The question addressed is at which share of Mn replaced by Ti the lattice parameter a of MnB2 (P6/mmm) comes to 2.985 Å, within 0.002 Å. It is answered with PBE calculations in VASP 6.6.1. Runs are possible only at the following settings: 0, 33.3, 66.7 and 100 %.

A value of 3.032 Å results from the initial run at 100 %. The first run was made at one end of the available settings, and its value was too high. Only settings on one side remain, so 33.3 % was run next. It gave 2.995 Å. From a straight line through the two most recent results, the target is expected near 15 %. At 0 %, the closest available setting, 2.985 Å is obtained. The target of 2.985 Å is thereby met within the tolerance. No further runs are needed.

The runs are summarized in the following table in order of execution.

```
share replaced (%)	a (Å)
100	3.032
33.3	2.995
0	2.985
```